We want to find the biaxial strain in its plane at which BiSb3Se6 (single layer) has a mean nearest-neighbour distance of 2.8028 Å, to within 0.0007 Å. The calculations are done with SevenNet-0 in SevenNet. No settings other than 0, +0.75, +1.5 and +2.25 % can be used for a run.

We start at 0 % and obtain 2.8049 Å. Because the opening run was made at an extreme setting and already gave a value that is too high, the search can only move in one direction. We continue with +1.5 %, which yields 2.7949 Å. Since the results at 0 % and +1.5 % bracket the target, the next run is at +0.75 %, in between. Result: 2.8014 Å. No available setting meets the tolerance. The target of 2.8028 Å falls between the results for the neighbouring settings 0 % and +0.75 %, yet both miss it by too much. Closest is +0.75 %, which gave 2.8014 Å. Interpolating linearly between the two results, the target would be reached at about +0.45 %.